The question here is at which pressure the band gap of ZrCl4 (P2/c) reaches 5.6 eV, within 0.1 eV. It is answered with G0W0@PBE calculations in VASP. Structural relaxation was done separately, with r2SCAN+D3(BJ), prior to the calculations reported here. For this question the available runs cover 0, 1.5, 3 and 6 GPa only.

The search begins at 0 GPa, where the result is 5.9 eV.
Too high at the extreme setting, so the next run moves inward. At 1.5 GPa the result is 5.6 eV.
With this the result falls inside the tolerance, so no further runs are needed.